We're searching for the biaxial strain in the (0001) plane that gives Li6BiP (P-6m2) a band gap of 0.27 eV, plus or minus 0.01 eV, by running PBE in GPAW at several settings. We can only run the calculation at a fixed set of settings, namely -0.75, 0, +0.75 and +1.5 %.

At 0 %, the first calculation comes out at 0.21 eV. That's too low, but one run doesn't tell us which way to go, so we try +0.75 % next. It gives 0.27 eV. Since this is within the tolerance of the target value, there is no need for another run.